### Cu2SeS (P-6m2): setting the change in volume per atom by pressure

At which pressure does the change in volume per atom of Cu2SeS (P-6m2) reach -9.309 %, within 0.400 %? Calculations with PBE in GPAW 26.7.0 answer this. Sampling is restricted to 3, 6, 9 and 12 GPa, with nothing in between.

Starting at 12 GPa yields -11.822 %. Starting from an extreme setting gave a value that was too low. That leaves settings on one side only, and 9 GPa comes next, with a result of -9.547 %. The target of -9.309 % is met within the tolerance, and the search is complete after two runs.